### Determination of the biaxial strain in the (001) plane that sets the density of Si3Bi (Im-3m)

Target: a density of 5.931 g/cm³ for Si3Bi (Im-3m), within 0.020 g/cm³. Variable: biaxial strain in the (001) plane. Method: r2SCAN in VASP 6.6.1. The available settings are restricted to -1, 0, +1 and +2 %.

At 0 %, the first calculation yields 5.837 g/cm³. The current value is too low. Since stretching a crystal usually lowers its density, the next run moves to −1 %, which gives 5.939 g/cm³. The run at −1 % gives 5.939 g/cm³, which meets the target of 5.931 g/cm³. The search is complete after two runs. By interpolation, the value would equal 5.931 g/cm³ exactly at about −0.92 %.